Matching a wanted longitudinal speed of sound across crystals that contain silicon

Using UPET with PET-OMAD-S, the workflow calculates the longitudinal speed of sound of 8 crystals that contain silicon one by one until it finds a value of 3.69 km/s, within 0.10 km/s. The table below lists the volume per atom of each candidate, as known from earlier calculations.

| candidate | structure | volume per atom (Å³) |
|---|---|---|
| ZnSiN2 | P3m1 | 10.46 |
| ZrTi3Si4 | Pmmm | 14.98 |
| Si8SnC3 | Cm | 15.42 |
| TaPdSi | Pnma | 14.70 |
| ZrTaVSi6 | P2 | 14.34 |
| Si5Sn2Pb | Cmm2 | 25.40 |
| Si4Ge3C | P-43m | 17.91 |
| SiSb2 | Pa-3 | 24.26 |

Earlier results for crystals that contain silicon indicate that a larger volume per atom mostly goes with a lower longitudinal speed of sound, and the workflow uses this to choose among the candidates.

Starting the search, ZnSiN2 is calculated first and gives 7.99 km/s.

Since the result lies above the target, a crystal with a larger volume per atom is taken next: SiSb2, at 24.26 Å³, which gives 3.74 km/s.

This crystal is therefore the one the search was looking for, and the search ends after two runs.